### Screening crystals of three elements for a prescribed density

To identify which of 8 crystals of three elements has a density of 4.27 g/cm³ within 0.20 g/cm³, we compute the density of individual candidates sequentially with PBE in GPAW.

The candidates and their known mean atomic mass are listed as follows.

| candidate | structure | mean atomic mass (u) |
|---|---|---|
| NbFeSb | half-Heusler | 90.2 |
| TiNbSi4 | Amm2 | 42.2 |
| WMoSb2 | P-6m2 | 130.8 |
| TiVC2 | P4/mmm | 30.7 |
| K3NaSe2 | P-4m2 | 49.7 |
| Ga2BAs3 | Imm2 | 62.5 |
| Zr2TiAl | R-3m | 64.3 |
| GeSn3O8 | Pmmm | 46.4 |

Within crystals of three elements, a higher mean atomic mass has mostly been found together with a higher density in previous results, and this observation informs which candidate is examined next.

The first candidate is WMoSb2, with a calculated density of 10.89 g/cm³.

The result being too high, the search proceeds to K3NaSe2, whose mean atomic mass of 49.7 u is lower. It returns 2.32 g/cm³.

A linear estimate from the two most recent results suggests a mean atomic mass of approximately 68.2 u. The nearest remaining candidate is Zr2TiAl, with 64.3 u, which yields 5.38 g/cm³.

The linear estimate based on the preceding two results gives a mean atomic mass of roughly 59.0 u. We therefore calculate Ga2BAs3 (62.5 u), the closest remaining candidate, and obtain 5.13 g/cm³.

The search thus closes without a result. Within the framework of the guiding rule, the results indicate that the wanted crystal should have a mean atomic mass from 49.7 u to 62.5 u, a range that contains none of the untried candidates. The closest result, obtained for Ga2BAs3, was 5.13 g/cm³.